We want to find the strain along [0001] under uniaxial stress at which the density of Ga2CS (R3m) reaches 4.56 g/cm³, within 0.01 g/cm³. We answer this with calculations using PBE in VASP. Only the following settings are possible for the runs: -2, -1, 0, +1 and +2 %.

The first run is at 0 %. It gives 4.59 g/cm³. The result was too high, so the setting had to change. From physics, stretching a crystal usually lowers its density. This points to +2 %, which gave 4.52 g/cm³. The last two runs give a linear estimate of about +0.9 %. The nearest available setting is +1 %. It gives 4.56 g/cm³. That is close enough to the target of 4.56 g/cm³. The search stops here.